The task here is to find the biaxial strain in the (0001) plane at which the minimum direct gap of ZrSnO4 (P-3m1) comes to 4.06 eV, within 0.03 eV. We answer it by calculation with HSE06@PBE in GPAW 26.7.0. The structures used here are not relaxed with the present method but had been relaxed earlier with PBE+D3(BJ). For this question the available settings are -1.5, -0.75, 0, +0.75 and +1.5 %, and the answer must be drawn from among them.

At +0.75 %, the starting point, the result is 3.56 eV.

Since the value is too low and a single run gives no direction, a further run follows at +1.5 %. It gives 3.40 eV.

Drawing a straight line through the last two results, we expect the target at about -1.59 %. The closest setting we can use is -1.5 %. It gives 4.05 eV.

The target of 4.06 eV is thus met within the tolerance, and the search ends.